Tuning the exciton binding energy of H4CN2O (Pnma) by pressure

At which pressure does the exciton binding energy of H4CN2O (Pnma) reach 1.503 eV, within 0.050 eV? Calculations with HSE06+BSE in VASP answer this. The crystal structures were relaxed beforehand with HSE06+D3. We can run at 0, 2, 4 and 6 GPa. No other settings are possible.

The first run, at 0 GPa, gives 2.433 eV.

The first run at an extreme setting gave a value that was too high. This leaves settings on one side only. We therefore try 2 GPa. The result is 2.077 eV.

The last two runs, joined by a straight line, hit the target near 5.2 GPa. The closest available setting is 6 GPa, which gives 1.530 eV.

The target of 1.503 eV is reached at 6 GPa, where the value is 1.530 eV.